# Using the biaxial strain in the (001) plane to bring the density of MnCoAs (P4/nmm) to a chosen value

The question was at which biaxial strain in the (001) plane the density of MnCoAs (P4/nmm) would reach 8.160 g/cm³, within 0.020 g/cm³, and we answered it with PBEsol calculations in Quantum ESPRESSO. Only the settings -1, 0, +1 and +2 % are admissible for the calculations.

We opened with a run at 0 %. It returned 8.277 g/cm³.

At this point the value was too high. We knew that stretching a crystal usually lowers its density, so we moved to +1 %, which gave 8.162 g/cm³.

This result was close enough to the target of 8.160 g/cm³, and the search ended after two runs.